## A worked search: matching a target refractive index among crystals of three elements

We want to find, among 14 crystals of three elements, a crystal with a refractive index of 2.528, allowing 0.040 either way. The refractive index is calculated for one candidate after another with r2SCAN+D3(BJ)-ATM in the unnamed plane-wave code.

Here is the minimum direct gap for each candidate, as found in earlier calculations.

```
candidate                  minimum direct gap (eV)
CsMgF3 (cubic perovskite)                     8.06
Ca4Bi2O (I4/mmm)                              1.46
AlCuS2 (P6_3/mmc)                             1.95
BaTiO3 (R3m)                                  3.17
VCu3S4 (P-43m)                                1.55
Zn3BeS4 (P-43m)                               3.45
MgCO3 (R-3c)                                  6.43
CaTiO3 (P4mm)                                 3.29
KTaO3 (cubic perovskite)                      3.28
CuScO2 (P6_3/mmc)                             2.57
SrCa2As2 (P-3m1)                              2.30
Au2BrCl (I4_1md)                              2.06
SbI3Cl8 (P-1)                                 1.49
TiSnO4 (I-4m2)                                3.15
```

A useful pattern from earlier results: among crystals of three elements, a larger minimum direct gap mostly comes with a lower refractive index. We will use this as a guide. Starting with KTaO3, we get a refractive index of 2.214. We are below the target, so we go to VCu3S4, whose minimum direct gap of 1.55 eV is smaller. This gives 2.641. A linear estimate from the last two results suggests a minimum direct gap of about 2.01 eV. Among the crystals still left, Au2BrCl is nearest, at 2.06 eV. Its result is 2.252. Too low. The next candidate should have a smaller minimum direct gap, so we take AlCuS2, at 1.95 eV, and get 2.513. This lies within the tolerance, so the search ends with this crystal.